# Adjustment of strain along [001] under uniaxial stress to reach a prescribed density for Zr2HfTiO8 (P-42m)

For Zr2HfTiO8 (P-42m), the strain along [001] under uniaxial stress giving a density of 6.63 g/cm³ within 0.01 g/cm³ is located with PBE calculations in Quantum ESPRESSO 7.5. Results can be obtained at -1.5, 0, +1.5 and +3 % and at no intermediate or additional settings.

At +1.5 %, a value of 6.67 g/cm³ is obtained. It is known that stretching a crystal usually lowers its density. With the current value too high, +3 % was therefore chosen next, and 6.63 g/cm³ was obtained. This is within the tolerance, and the search ends.